Tuning the strain normal to the plane of AlCu (C2/m) by varying the biaxial strain in the (001) plane

For AlCu (C2/m), which biaxial strain in the (001) plane gives a strain normal to the plane of −1.676 %, to within 0.200 %? Calculations with LDA, run in GPAW, will tell us. Calculations can only be run at the following settings: -2.4, -1.2, +1.2 and +2.4 %.

The first calculation is made at +1.2 % and gives −0.872 %. The current value is too high, and a crystal that is stretched in a plane usually gets thinner across it. This points towards +2.4 %, where the result is −1.732 %. That is within the tolerance, so +2.4 % is the answer, with a value of −1.732 %. For exactly −1.676 %, interpolation between the runs gives about +2.32 %.